### Share of Au replaced by Co required for a target lattice parameter a in Au (fcc)

At which share of Au replaced by Co does the lattice parameter a of Au (fcc) reach 3.96 Å, within 0.03 Å? This is answered with PBEsol calculations in VASP. Runs are available only at 0, 25, 75 and 100 %.

At 100 % the result is 3.46 Å.

The first run used the setting at one end of the range, and its value came out too low. That leaves only the settings on one side, so 25 % is tried next. It gives 3.96 Å. The target was 3.96 Å. This result is within tolerance, and the search stops here.